Among 10 crystals that contain selenium, one with an effective hole mass of 0.348 mₑ, within 0.006 mₑ, is sought. Calculations use PBE+D3 in GPAW, one candidate per run. Structures: relaxed in advance with PBEsol, not with the method used for these values. Known minimum direct gaps of the candidates, from earlier calculations, are as follows.

| candidate | minimum direct gap (eV) |
|---|---|
| SiSnSe4 (C2) | 1.01 |
| Zn3CdSeS3 (R3m) | 1.55 |
| Zn4SeS3 (P3m1) | 1.67 |
| Cd4SeS3 (P3m1) | 0.80 |
| Cd4SeS3 (Pm) | 0.98 |
| Zn2TeSe (P3m1) | 0.58 |
| MgZnSe2 (R3m) | 1.67 |
| Zn2Cd2SeS3 (P3m1) | 0.77 |
| Zn3Hg3SeS5 (P3m1) | 0.45 |
| Zn4SeS3 (Pm) | 1.88 |

For crystals that contain selenium, earlier results show that those with a larger minimum direct gap mostly have a larger effective hole mass. The next candidate is chosen on this basis.

First run: Zn2TeSe, giving 0.227 mₑ. The last value is too low. Moving to a larger minimum direct gap, the next candidate is SiSnSe4, with 1.01 eV. It gives 0.979 mₑ. A straight line through the last two results places the target at a minimum direct gap of about 0.65 eV. Of the remaining candidates, Zn2Cd2SeS3 is nearest, at 0.77 eV, and gives 0.375 mₑ. Search closed without a match. The results so far and the search rule place the wanted crystal at a minimum direct gap between 0.58 eV and 0.77 eV. None of the untried candidates falls in that interval. Closest result: Zn2Cd2SeS3, at 0.375 mₑ.